The goal is a minimum direct gap of 3.30 eV, with a tolerance of 0.09 eV. We go through 12 crystals that contain indium one at a time and calculate the minimum direct gap with HSE06@PBE in GPAW 26.7.0. A relaxation with PBE precedes these calculations and supplies the crystal structures.

We already know the mean atomic mass of each candidate. The values follow.

| candidate | structure | mean atomic mass (u) |
|---|---|---|
| In2Ge2O7 | Fd-3m | 44.3 |
| Y2AlGa2InN6 | P1 | 45.3 |
| Al2InBN4 | Cm | 29.5 |
| KInSe2 | I-42d | 78.0 |
| AlInO3 | R32 | 38.0 |
| Ga3InN4 | Amm2 | 47.5 |
| In3BiO6 | R3 | 64.9 |
| In6AsP5 | Pmm2 | 76.6 |
| GaInO3 | R-3 | 46.5 |
| Y3Al3In2N8 | Pm | 43.1 |
| In4SiGe3O14 | R-3m | 42.2 |
| In3Ru | P4_2/mnm | 111.4 |

The choice follows a trend in earlier results for crystals that contain indium: where the mean atomic mass is higher, the minimum direct gap is mostly smaller. We start with In3Ru, which gives 1.09 eV. Since the value is too low, the next choice is In3BiO6, with a lower mean atomic mass of 64.9 u. The calculation returns 3.36 eV. That identifies the crystal in question, which ends the search after two runs.